Finding the biaxial strain in the (11-20) plane that gives Si4GeSn5 (R3m) a specified mean nearest-neighbour distance

The task is to find the biaxial strain in the (11-20) plane at which the mean nearest-neighbour distance of Si4GeSn5 (R3m) reaches 2.574 Å, within 0.003 Å. This is answered by calculations with PET-MAD-S 1.6 in UPET. Calculations can be carried out only at the following settings: -2, -1, 0, +1 and +2 %.

At 0 %, the first calculation yields 2.563 Å.

The result so far is too low, and since stretching a crystal usually moves its atoms apart, the setting +2 % is the appropriate next step. It gives 2.584 Å.

Taking the last two runs and assuming a straight line, the target is expected near +1.0 %. The nearest possible setting is +1 %, and it gives 2.574 Å.

This is within the tolerance, and the search ends here.